**Search for a formation energy target among crystals that contain barium**

This section searches 10 crystals that contain barium for a formation energy of -2.911 eV/atom within 0.100 eV/atom, calculating one candidate after another with WC in SIESTA.

For each candidate, the volume per atom is available from earlier calculations. The values are these:

| candidate | structure | volume per atom (Å³) |
|---|---|---|
| BaTiO3 | Amm2 | 12.766 |
| Ba4HfSnO8 | C2/m | 16.417 |
| Ba2NaReO6 | Fm-3m | 14.195 |
| Ba2ScTaO6 | Fm-3m | 13.819 |
| BaF2 | fluorite | 19.331 |
| BaTi2SnO6 | Amm2 | 12.838 |
| BaSi2 | CdI2 type | 24.931 |
| Ba2ZrTe4 | I4/mmm | 37.707 |
| BaSrSi4 | P2/m | 23.961 |
| Ba2LaPO6 | Fm-3m | 13.752 |

Among crystals that contain barium, a larger volume per atom has in earlier results mostly gone with a higher formation energy. The choice of candidates follows this rule. BaSrSi4 is calculated first. Its formation energy is -0.478 eV/atom. The result exceeds the target. The next candidate has a smaller volume per atom: BaTiO3 (12.766 Å³), giving -3.389 eV/atom. A linear estimate gives about 14.604 Å³ for the volume per atom required. Among the candidates not yet calculated, Ba2NaReO6 is closest at 14.195 Å³. Its result is -2.495 eV/atom. Too high. Next: BaTi2SnO6, with a smaller volume per atom (12.838 Å³). Result: -2.886 eV/atom. This is the crystal sought. The search is complete after four runs.